The band gap of Ge (diamond) should reach 1.84 eV, within 0.04 eV. The thickness of a hydrogen-capped film with (001) faces needed for this is found by r2SCAN+rVV10 calculations in VASP 6.6.1. The calculations use structures relaxed with PBEsol. Runs can be made at 5.7, 7.1, 8.5 and 10 Å and at no other settings.

Starting at 10 Å, the result is 1.48 eV.

With the value of the first run too low at the extreme setting, the search can proceed in one direction only. It continues with 8.5 Å, giving 1.56 eV.

The direction was right, the step too short. A run further on, at 7.1 Å, gives 1.83 eV.

This satisfies the target within tolerance, and the search ends.